HfS2 (single layer): matching a target maximum zone-centre phonon frequency without LO shift by adjusting the biaxial strain in its plane

Using GPAW with PBEsol, we search for the biaxial strain in its plane at which HfS2 (single layer) has a maximum zone-centre phonon frequency without LO shift of 319.85 cm⁻¹, to within 0.60 cm⁻¹. Runs can be done at 0, +0.75, +1.5 and +2.25 %, but not at any setting in between or beyond.

The search begins at 0 %, with a result of 324.32 cm⁻¹. The first run used the setting at one end of the range, and its value came out too high. That leaves only settings on one side, so the next run uses +0.75 %. It gives 320.07 cm⁻¹. This result is close enough, so no further runs are needed.